# NaRhO2 (R-3m): finding the share of Na replaced by Li that gives a chosen volume per atom

At what share of Na replaced by Li does the volume per atom of NaRhO2 (R-3m) reach 9.8 Å³, within 0.1 Å³? Calculations with PBEsol in VASP 6.6.1 answer this question. Calculations can be run only at the settings 0, 33.3, 66.7 and 100 %.

We begin at 0 %. The result is 10.7 Å³. With the first run at the edge of the range and its value too high, one side of the range is closed. The next run is at 66.7 %. Its value is 9.8 Å³. This meets the target of 9.8 Å³ within the tolerance. The search stops after two runs.